**Log: in-plane stress of Ga4TeSeS2 (P3m1) as a function of biaxial strain in the (0001) plane**

Using LDA in SIESTA, I vary the biaxial strain in the (0001) plane until the in-plane stress of Ga4TeSeS2 (P3m1) is 0.9 GPa to within 0.2 GPa. My runs have to be done at one of -1.6, -0.8, +0.8 and +1.6 %.

Run 1 at -0.8 %: -1.0 GPa.

The current value is too low, and more stretching needs more tensile stress. That points me to +1.6 %, which came out at 1.7 GPa.

The linear estimate from the last two runs is about +0.89 %. I used +0.8 %, the closest setting, and got 0.9 GPa.

Good enough: the result is within tolerance, and I made three runs in total.